Sought is the pressure at which Ga4As3P (P3m1) has a lattice parameter c of 13.0445 Å, within 0.0200 Å. Calculations with PBE in ABINIT are used. Runs are restricted to 0, 1.5, 3, 4.5 and 6 GPa, and no other settings can be used.

At 1.5 GPa, a value of 13.1154 Å is obtained. It is known that pressure usually shortens the lattice parameters. With the current value too high, 3 GPa was therefore chosen next, and 13.0312 Å was obtained. The target of 13.0445 Å is thus met within the tolerance, and the search is concluded after two runs. An exact 13.0445 Å would correspond to about 2.76 GPa, as interpolated between the runs.